The search varies the biaxial strain in the (001) plane until the mean nearest-neighbour distance of TiSi2C3 (I-4m2) matches 1.919 Å within 0.001 Å, using PET-OMAD-S in UPET 0.3.1. Runs are possible at -1, -0.5, 0, +0.5 and +1 % only.

The initial setting is 0 %, and the result is 1.916 Å.

The current value is too low. It is known that stretching a crystal usually moves its atoms apart. This points the search to +0.5 %, and the run there gives 1.919 Å.

The value falls within the tolerance of the target, which ends the search.